We searched 8 films that contain barium for one with an ionisation energy of 4.090 eV, within 0.080 eV, computing the ionisation energy of each candidate in turn with LAK in VASP. The geometries used here come from earlier relaxations with r2SCAN. The band gap of every candidate is available from earlier calculations and is collected here.

```
candidate	crystal structure	film	band gap (eV)
BaCd2P2(10-11)	P-3m1	3.4 Å	1.6
BaCSNCl(010)	P2_1/m	9.3 Å	4.6
Ba2YNbO6(110)	Fm-3m	12.0 Å	2.7
Ba2TlPCl2(11-20)	P-6m2	8.9 Å	0.6
BaGeO3(001)	P2_12_12_1	6.4 Å	4.2
BaSrTe2(001)	–	13 Å, Ba at the surface	2.1
BaO2(001)	I4/mmm	6.8 Å	3.1
BaCl2(001)	Pnma	9.4 Å	6.0
```

Among films that contain barium, a larger band gap has mostly gone with a higher ionisation energy in earlier results, and this guides which candidate to try.

The first candidate is BaO2(001), whose ionisation energy comes out as 4.685 eV. The value is above the target, and the next candidate therefore has a smaller band gap. For BaSrTe2(001), with 2.1 eV, the result is 4.229 eV. A linear estimate from the last two results points to a band gap of about 1.8 eV. Among those left, BaCd2P2(10-11) (1.6 eV) is closest, with a result of 4.051 eV. With this the target of 4.090 eV is met within the tolerance, and this crystal is the answer.